At what pressure does the minimum optical phonon frequency of NaCNO (R3m) reach 162.1 cm⁻¹, to within 2.0 cm⁻¹? This is answered with a series of CHGNet 0.3.0 calculations in the chgnet package. The permitted settings are fixed at 0, 4, 8 and 12 GPa, and no other values can be requested.

The first run, at 0 GPa, gives 118.2 cm⁻¹. With the first run at the limit of the range giving too low a value, the remaining settings all lie on one side of it. Of these, 4 GPa is taken next. The result is 151.8 cm⁻¹. Still short of the target, although the direction was correct. A run further on, at 12 GPa, returns 168.3 cm⁻¹. A linear estimate from the last two results puts the target at roughly 9.0 GPa, so the next run is at 8 GPa. It gives 162.2 cm⁻¹. With this value inside the tolerance, the workflow finishes.

A complete list of the runs, in chronological order, is given below.

| pressure (GPa) | min. optical phonon at Γ (cm⁻¹) |
|---|---|
| 0 | 118.2 |
| 4 | 151.8 |
| 12 | 168.3 |
| 8 | 162.2 |